Using r2SCAN in GPAW, the biaxial strain in the (001) plane is varied until the volume per atom of Ga2SbAs (P-4m2) lies within 0.070 Å³ of 25.762 Å³. Runs are possible at -2.4, -1.2, 0, +1.2 and +2.4 % only, so the answer has to be one of these settings.

At +1.2 %, the first run yields 26.071 Å³. It is known that stretching a crystal usually gives it more volume. With the current value too high, this points to 0 %, and the result there is 25.725 Å³.

This is within the tolerance, and the search ends after two runs. Interpolation between the runs puts the setting for exactly 25.762 Å³ at about +0.13 %.